For Ti2Cd2P3Cl3 (C2/m), we look for the pressure that brings the lattice parameter b to 3.5775 Å, within 0.0090 Å. Each run uses PBE+D3(BJ) in the unnamed code. The runs are limited to 0, 1.5, 3, 4.5 and 6 GPa, and nothing in between.

The first run, at 0 GPa, gives 3.6024 Å. Right now we are too high. Here the physics helps: pressure usually shortens the lattice parameters. That points us to 3 GPa, which gives 3.5220 Å. We take a linear estimate through the last two runs: about 0.9 GPa. The nearest available setting, 1.5 GPa, gives 3.5586 Å. The target of 3.5775 Å falls between the results for 0 GPa and 1.5 GPa, two neighbouring settings, but neither result lands within the tolerance. The closer one is 1.5 GPa, at 3.5586 Å. If we draw a straight line between the two results, it reaches 3.5775 Å at about 0.9 GPa.